Among 12 films that contain indium, we want one whose surface energy comes to 0.52 J/m², within 0.04 J/m². Calculations run one candidate at a time with PET-OMAD-S in UPET.

Below is the mean nearest-neighbour distance of each candidate, as found in earlier calculations.

| candidate | crystal structure | film | mean nearest-neighbour distance (Å) |
|---|---|---|---|
| ScInN2(001) | I4_1/amd | 6.8 Å | 2.201 |
| GaInSbP(11-20) | R3m | 6.4 Å | 2.493 |
| In2SbP(11-20) | R-3m | 6.0 Å | 2.744 |
| KInS2(110) | I-42d | 5.1 Å | 2.619 |
| Ga2In2SbAs3(010) | Cm | 6.3 Å | 2.527 |
| AlIn2Sb2P(010) | Cm | 4.4 Å | 2.498 |
| In3As2N(100) | Imm2 | 6.0 Å | 2.296 |
| Al3InN4(010) | Cm | 6.4 Å | 1.863 |
| InAlN2(11-20) | P3m1 | 8.2 Å | 1.919 |
| AlGa2In2P5(010) | Cm | 5.9 Å | 2.372 |
| AlIn4As5(11-20) | R3m | 8.6 Å | 2.570 |
| AlInAs2(11-20) | R3m | 6.2 Å | 2.514 |

In earlier results for films that contain indium, the ones whose mean nearest-neighbour distance is larger mostly have a surface energy that is lower, so the mean nearest-neighbour distance is a useful guide here.

To start, we calculate In3As2N(100) and get 0.63 J/m².

Being too high, this points towards a larger mean nearest-neighbour distance. The candidate AlGa2In2P5(010), with a mean nearest-neighbour distance of 2.372 Å, gives 0.84 J/m².

With AlGa2In2P5(010), the result went the wrong way despite the rule of thumb. The mean nearest-neighbour distance is not the whole story, but we continue. Being too high, this points towards a larger mean nearest-neighbour distance. The candidate AlIn4As5(11-20), with a mean nearest-neighbour distance of 2.570 Å, gives 0.54 J/m².

The calculation for AlIn4As5(11-20) gives 0.54 J/m² and meets the target. The search took three runs.